Using PET-OMat-S in UPET 0.3.1, we searched for the pressure at which the density of CuWO4 (P-1) equalled 7.47 g/cm³ within 0.03 g/cm³. The available settings were 0, 1.5, 3 and 6 GPa, and no calculations were made between or beyond them.

We began at 0 GPa and obtained 7.29 g/cm³. The result so far was too low. Since pressure raises the density, the next run used 1.5 GPa, which gave 7.46 g/cm³. With the result inside the tolerance around the target of 7.47 g/cm³, the search finished after two runs.